Screening of crystals of space group P6_3mc for minimum direct gap

Calculations with PBE in VASP 6.6.1 are used to search 16 crystals of space group P6_3mc for a minimum direct gap of 1.560 eV, within 0.200 eV. One candidate is calculated at a time.

For each candidate, the mean nearest-neighbour distance is already known from previous calculations and is listed below.

| candidate | mean nearest-neighbour distance (Å) |
|---|---|
| Mg3Te2Se | 2.701 |
| AlGa2N3 | 1.934 |
| NaSnP | 2.741 |
| AlBiO4 | 1.784 |
| MgZn2O3 | 1.998 |
| GeC | 1.993 |
| ZrC | 2.224 |
| AlGa2P3 | 2.382 |
| CdS | 2.570 |
| CaHClO | 1.759 |
| NbInC2 | 2.066 |
| Al2GaN3 | 1.916 |
| NbAlC2 | 2.014 |
| MgZnSe2 | 2.512 |
| MgHgTe2 | 2.837 |
| Li6MgO4 | 1.912 |

The selection relies on a trend seen in earlier results for crystals of space group P6_3mc: those with a larger mean nearest-neighbour distance mostly have a smaller minimum direct gap.

The initial candidate is GeC, which gives 3.054 eV.

Since the result exceeds the target, the next candidate should have a larger mean nearest-neighbour distance. This is AlGa2P3 (2.382 Å), which gives 1.539 eV.

The search is therefore complete, with this crystal as the result after two runs.